We need the share of V replaced by Cr that brings the net spin moment per atom of V2Te3 (R-3) to 1.02 μB, within 0.02 μB. Runs are made with revPBE in GPAW. Before these calculations, the structures were relaxed with PBE. We can run at 0, 25, 50, 75 and 100 % and at no other setting.

Run 1 at 0 % gives 0.81 μB. The first run used a setting at the end of the range. Its result was too low. Only settings on one side remain. The next run uses 50 %. It gives 1.01 μB. The target was 1.02 μB. This result is within the tolerance, so the search stops.